This search covers 13 crystals of four elements. The target is a Young's modulus of 139 GPa, within 8 GPa. PBE calculations in VASP 6.6.1 are run for one candidate at a time.

Earlier calculations provide one volume per atom per candidate. The table lists these values.

| candidate | structure | volume per atom (Å³) |
|---|---|---|
| LaTi2TaO8 | I-4m2 | 13.40 |
| K4AgAuSb2 | C2/m | 35.01 |
| Zn2CdHgS4 | P3m1 | 23.25 |
| Cs2Al2S3O | R-3m | 28.65 |
| YScIn2N4 | C2/m | 13.09 |
| SrCaNCl | R3m | 21.42 |
| B6AsP2N3 | P31m | 9.18 |
| NaLi4Ag3S4 | P-43m | 18.46 |
| MgAlGaSe4 | R3m | 24.68 |
| AlGa3InSb5 | R3m | 31.35 |
| KAgSiF6 | F-43m | 16.33 |
| MgZnCdSe3 | P3m1 | 26.73 |
| AlGa2InO6 | P-3m1 | 11.06 |

For crystals of four elements, earlier results link the volume per atom and the Young's modulus. Where the volume per atom is larger, the Young's modulus is mostly lower. This guides the selection.

We start with AlGa2InO6. The calculation gives 189 GPa. The result exceeds the target. So we choose KAgSiF6, whose volume per atom is larger at 16.33 Å³. Its result is 27 GPa. From a linear estimate through the last two points, the target lies at a volume per atom of about 12.69 Å³. YScIn2N4, at 13.09 Å³, comes closest and returns 221 GPa. The target is estimated at a volume per atom of about 14.46 Å³ by a straight line through the last two points, and LaTi2TaO8, with 13.40 Å³, is the closest remaining choice. It gives 143 GPa. This crystal fulfils the target of 139 GPa. The search is complete.